This section asks which pressure gives Li2NF (P-6m2) a lattice parameter c of 8.38 Å, within 0.03 Å. Each run is a PBEsol calculation in VASP 6.6.1. Runs are only possible at the following settings: 0, 5, 10 and 15 GPa.

A first calculation at 10 GPa yields 8.54 Å. It is well established that pressure usually shortens the lattice parameters. With the current value too high, the sensible next choice is 15 GPa, and it yields 8.40 Å. The result falls within the tolerance, which completes the search in two runs.